Screening crystals that contain hafnium by mean nearest-neighbour distance

Among 12 crystals that contain hafnium, I search for a mean nearest-neighbour distance of 1.85 Å within 0.03 Å, using SevenNet-0+D3(BJ) in SevenNet 0.13.0 for one candidate after another.

Below, the candidates are listed with their known mean atomic mass.

| candidate | structure | mean atomic mass (u) |
|---|---|---|
| Hf2SiSnO8 | I-4m2 | 53 |
| HfCd2SnO6 | C2/m | 62 |
| HfTiSe4 | P2_1 | 90 |
| Y4HfTi3O14 | R-3m | 41 |
| NaHf2BiO6 | P4/mmm | 68 |
| ZrHfSe4 | I-4m2 | 98 |
| ZrHfSiGeO8 | I-4 | 42 |
| HfSiGe2O8 | Immm | 40 |
| ZrHfSe4 | Pmmn | 98 |
| Hf4SiGeSn2O16 | Pmmm | 55 |
| HfAl2PbO6 | P4/mmm | 54 |
| HfSi2N4 | Cc | 42 |

Among crystals that contain hafnium, those with a higher mean atomic mass have mostly shown a larger mean nearest-neighbour distance in earlier results. I relied on this when selecting candidates.

Starting with HfSi2N4, I obtain a mean nearest-neighbour distance of 1.76 Å.

That is too low, so I take a crystal with a higher mean atomic mass next: Hf2SiSnO8, with 53 u. It gives 1.85 Å.

It matches the target of 1.85 Å, so the search ends with this crystal.